We determine, with SCAN calculations in VASP, the biaxial strain in the (0001) plane that brings the mean nearest-neighbour distance of Si3Sn2C (P3m1) to 2.240 Å within 0.001 Å. The available settings are limited to 0, +1.5, +3 and +4.5 %.

A first calculation at 0 % gives 2.215 Å.

Given that stretching a crystal usually moves its atoms apart and that the present value is too low, the next run uses +3 %. Its result is 2.231 Å.

A linear estimate from the last two runs places the target near +4.7 %. The closest setting that can be run is +4.5 %, and it gives 2.239 Å.

This meets the target of 2.240 Å within the tolerance, and no further runs are needed.